### Screening crystals that contain lead for a prescribed longitudinal speed of sound

Among 12 crystals that contain lead, we seek one with a longitudinal speed of sound of 3.17 km/s within 0.10 km/s. The longitudinal speed of sound is calculated for one candidate at a time with PBEsol in the unnamed code.

Previously calculated values of the mean nearest-neighbour distance are available for all candidates and are reported in the table that follows.

```
candidate           mean nearest-neighbour distance (Å)
SrNb2PbO6 (Fm-3m)                                2.1812
RhPb (NiAs type)                                 2.7369
Pb5Br8Cl2 (P4/n)                                 3.0274
Pb2TeSe (R-3m)                                   3.1010
Ba2ZrPbO6 (Fm-3m)                                2.2616
Pb2BiSb3S6O6 (P1)                                2.2264
CdPb2SeS2 (P-3m1)                                2.8619
AuPb (NiAs type)                                 2.8795
In3Ru2Pb (Pmma)                                  2.7475
Li2HgPbTe4 (I-42m)                               2.7281
SiPb (NiAs type)                                 2.9117
RbPbI3 (Cmcm)                                    3.2819
```

The choice of the next candidate is informed by earlier results for crystals that contain lead, in which the longitudinal speed of sound tends to be lower where the mean nearest-neighbour distance is larger.

Calculation of the longitudinal speed of sound of CdPb2SeS2, the first candidate, gives 3.58 km/s. The value lies above the target. The next candidate, Pb5Br8Cl2, has a larger mean nearest-neighbour distance of 3.0274 Å and gives 2.78 km/s. The linear estimate based on the preceding two results gives a mean nearest-neighbour distance of roughly 2.9467 Å. We therefore calculate SiPb (2.9117 Å), the closest remaining candidate, and obtain 3.19 km/s. With this result, the desired crystal has been found after three runs in total.